## Biaxial strain in the (0001) plane needed for a given in-plane stress in Si3Ge3N8 (P-6)

Which biaxial strain in the (0001) plane gives Si3Ge3N8 (P-6) an in-plane stress of 7.0 GPa, to within 1.0 GPa? PBEsol runs in VASP settle this. Only the settings -3, -1.5, +1.5 and +3 % are available for runs.

First run: -3 %, giving -14.3 GPa.

+1.5 % is chosen next, because the value is too low and more stretching needs more tensile stress. It gives 6.8 GPa. That is within the tolerance. The search stops here, after two runs.